Here is how I searched 11 crystals of space group P-3m1 for a formation energy of −2.96 eV/atom, to within 0.08 eV/atom. Each candidate was calculated separately with r2SCAN in the unnamed code. For each candidate, the mean nearest-neighbour distance is known from calculations done before:

| candidate | mean nearest-neighbour distance (Å) |
|---|---|
| Hf2TiO6 | 2.112 |
| Hf2NbO6 | 2.172 |
| HfAg2PbO4 | 2.113 |
| Zr3C2N | 2.316 |
| LaLu2BiO6 | 2.221 |
| Cs2V2I3Br3 | 2.990 |
| Mg2SiO4 | 1.768 |
| YGa2InO6 | 1.990 |
| SrCa2As2 | 2.990 |
| Zr3CN2 | 2.296 |
| LaAl2Ga2 | 2.689 |

For crystals of space group P-3m1, previous results suggest that a larger mean nearest-neighbour distance tends to mean a higher formation energy, and I picked candidates accordingly.

First up was Cs2V2I3Br3, at −1.57 eV/atom. Too high. Next I took Zr3C2N, whose mean nearest-neighbour distance is smaller (2.316 Å), and got −1.41 eV/atom. Zr3C2N went the wrong way, contrary to what I expected from its mean nearest-neighbour distance. So mean nearest-neighbour distance is only part of the picture, and I continued. With the result too high, the search turns to a smaller mean nearest-neighbour distance. Mg2SiO4, with 1.768 Å, gives −3.01 eV/atom. So this is the crystal I was looking for, and I stopped after three runs.